For ZrHfO4 (P-4m2), the biaxial strain in the (001) plane is sought at which the minimum direct gap comes to 4.23 eV, with a tolerance of 0.03 eV. Each run is a PW91 calculation in GPAW. Structural relaxation preceded these calculations and was performed with LDA. Calculations are available only at 0, +0.8, +1.6 and +2.4 %.

The search starts at 0 %, where the result is 4.43 eV.

A value that is too high at the extreme setting of the range leaves only one direction open. The search continued with +1.6 % and obtained 4.07 eV.

A straight line through the last two runs reaches the target at about +0.89 %. The nearest available setting is +0.8 %, which gives 4.25 eV.

The value falls within the tolerance, which ends the search after three runs.